### Searching among crystals with the spinel structure for a prescribed density

The density is to be calculated, candidate by candidate, for 10 crystals with the spinel structure until one matches 7.3 g/cm³ within 0.1 g/cm³. All runs use PBEsol in the unnamed plane-wave code.

Known values of mean atomic mass for the candidates are as follows.

| candidate | mean atomic mass (u) |
|---|---|
| Na2WO4 | 41.97 |
| Co2NiTe4 | 98.14 |
| Al2CoO4 | 25.27 |
| Ga2CuO4 | 38.14 |
| MgRh2O4 | 42.02 |
| Cr2CuO4 | 33.08 |
| MgTi2O4 | 26.29 |
| Sc2ZnO4 | 31.33 |
| Cr2NiO4 | 32.38 |
| ZnRh2O4 | 47.89 |

For crystals with the spinel structure, a higher density has mostly been found together with a higher mean atomic mass, and the selection relies on this. The first candidate is MgRh2O4, with a density of 6.3 g/cm³. The result falls short of the target. We turn to ZnRh2O4, whose mean atomic mass is higher at 47.89 u, and obtain 7.3 g/cm³. After two runs, this crystal is identified as the one sought.